## Matching a target formation energy across crystals that contain zinc

Among 15 crystals that contain zinc, we look for a formation energy of -0.53 eV/atom, within 0.08 eV/atom. One candidate at a time, LDA calculations in CP2K 2026.2 give the formation energy.

The table below lists the volume per atom of each candidate from earlier calculations.

| candidate | structure | volume per atom (Å³) |
|---|---|---|
| ZnPbSe2 | P3m1 | 28.01 |
| MgZnO2 | Cm | 11.64 |
| Zn3CdSe3S | R3m | 22.35 |
| ZnGa2Se4 | I-4 | 22.92 |
| ZnSn3O4 | Pmm2 | 16.65 |
| Zn3CdO4 | Amm2 | 13.05 |
| MgZnSeS | Pmm2 | 22.09 |
| Zn2SbI | P3m1 | 29.60 |
| ZnCdTe2 | R-3m | 24.44 |
| HgZnTe2 | P-4m2 | 30.47 |
| V2Zn2O7 | C2/m | 11.62 |
| Mg3ZnS4 | Cm | 21.46 |
| Mg3ZnTe4 | Cm | 31.55 |
| Zn4Te3Se | Pmm2 | 25.89 |
| V2ZnCdO7 | C2 | 12.52 |

The choice of candidates follows earlier results for crystals that contain zinc, in which those with a larger volume per atom mostly show a higher formation energy.

1. The first candidate is Mg3ZnS4, and its formation energy comes out as -1.30 eV/atom.
2. Since the value is too low, we try Zn2SbI, which has a larger volume per atom (29.60 Å³). It gives -0.23 eV/atom.
3. A straight line through the last two results puts the target at a volume per atom of about 27.32 Å³. Of the crystals left, ZnPbSe2 comes nearest, with 28.01 Å³. It gives -0.42 eV/atom.
4. From the last two points, a straight line gave about 27.09 Å³ for the volume per atom at the target. Zn4Te3Se, with 25.89 Å³, was nearest among those left and gave -0.48 eV/atom.

We reach the target with Zn4Te3Se at -0.48 eV/atom, after four runs in all.